# Controlling the mean nearest-neighbour distance of TiFe2Sn (Heusler) with the biaxial strain in the (001) plane: a worked exercise

Problem: at which biaxial strain in the (001) plane does the mean nearest-neighbour distance of TiFe2Sn (Heusler) reach 2.5917 Å, within 0.0020 Å? We answer this with calculations using r2SCAN in VASP. The calculations are limited to the settings -2.4, -1.6, -0.8 and 0 %.

The first run is at 0 %. It gives 2.5957 Å. We have a value that is too high. It is known that stretching a crystal usually moves its atoms apart. That points the search toward -1.6 %. With -1.6 % we obtain 2.5779 Å. The target lies between the results at -1.6 % and 0 %. So we try -0.8 %, which lies between them. It gives 2.5866 Å. We cannot hit 2.5917 Å with any available setting. The two neighbours -0.8 % and 0 % bracket it, but both fall outside the tolerance. The closer one is 0 %, which gives 2.5957 Å. By linear interpolation, the target corresponds to about -0.35 %.